## Finding the strain along [0001] under uniaxial stress that gives In6WO12 (R-3) a chosen minimum direct gap

Using HSE06@PBE in GPAW 26.7.0, we look for the strain along [0001] under uniaxial stress that brings the minimum direct gap of In6WO12 (R-3) to 3.57 eV, within 0.01 eV. The crystal structures were relaxed beforehand with r2SCAN. Only the settings 0, +1.2, +2.4 and +3.6 % are available for runs.

Starting at 0 %, the result is 3.65 eV. With the first run at the end of the available range and its result too high, the search can only move one way. Next is +1.2 %, which gives 3.61 eV. The linear estimate based on the last two results is about +2.4 %, so the next run is at +2.4 %, the nearest available setting. It gives 3.57 eV. The run at +2.4 % gives 3.57 eV, which meets the target, so the search ends here after three runs.